# Screening crystals of two elements for a target elastic constant C11

Among 8 crystals of two elements, I look for one whose elastic constant C11 is 272.9 GPa within 10.0 GPa. Each candidate gets its own rVV10 calculation in Quantum ESPRESSO. I list below the known volume per atom of the candidates, as obtained in earlier calculations.

```
candidate    structure  volume per atom (Å³)
GaP           P6_3/mmc                 25.28
AlRh         CsCl type                 13.81
MoSe2         P6_3/mmc                 21.27
ZrSi         rock salt                 19.97
AlN              P-6m2                 12.94
ScN          rock salt                 11.61
LaMg         CsCl type                 31.04
MgS        zinc blende                 22.98
```

Earlier results for crystals of two elements show that those with a larger volume per atom mostly have a smaller value of elastic constant C11. I use this to choose the next candidate.

My first run is for ScN, and the result is 386.6 GPa. The result is above the target. Next is ZrSi, with a larger volume per atom of 19.97 Å³, which gives 259.6 GPa. Since this falls short, the next candidate should have a smaller volume per atom. I choose AlRh, at 13.81 Å³, and get 275.7 GPa. That matches the target of 272.9 GPa within the tolerance, and I stop after three runs.